A target density among crystals of space group Cm

Among 9 crystals of space group Cm, find one with a density of 4.23 g/cm³ to within 0.10 g/cm³. Each candidate needs its own r2SCAN+D3(BJ) calculation in VASP.

For each candidate we already have the mean atomic mass:

| candidate | mean atomic mass (u) |
|---|---|
| Ga6Te4SeS | 86.6 |
| Nb2W2TeSe4S3 | 91.1 |
| Ta2W2TeSe7 | 117.5 |
| Mo4TeSe4S3 | 77.0 |
| TiWS4 | 60.0 |
| InB4As2N3 | 35.0 |
| Ga3InSe4 | 80.0 |
| Re2Mo2Se7S | 95.8 |
| NbWS4 | 67.5 |

Among crystals of space group Cm, a higher mean atomic mass mostly goes with a higher density. We use this to choose the next candidate.

First up is Ta2W2TeSe7, with a result of 8.89 g/cm³.

A lower mean atomic mass should bring the value down. So we try InB4As2N3, at 35.0 u. The result is 4.19 g/cm³.

So this crystal is the one sought. We stop here.